Here the task is to find the biaxial strain in the (001) plane that brings the strain normal to the plane of AlInSbAs (Pmm2) to 0.52 %, with a tolerance of 0.10 %. The runs are done with PET-MAD-S 1.6 in UPET. Runs are possible at -1, -0.5, +0.5 and +1 %, and at no other settings.

To start, I take +0.5 % and get −0.57 %. Since the value is too low and a crystal that is stretched in a plane usually gets thinner across it, I shift to −1 %. The result there is 1.04 %.

From a straight line through the two latest points I estimate about −0.52 %. So I run at −0.5 %, the nearest setting available, and find 0.50 %. This is close enough to the target of 0.52 %, and the search ends after three runs.

For reference, here are all of these runs in the order I carried them out.

```
strain (%),normal strain (%)
0.5,-0.57
-1,1.04
-0.5,0.50
```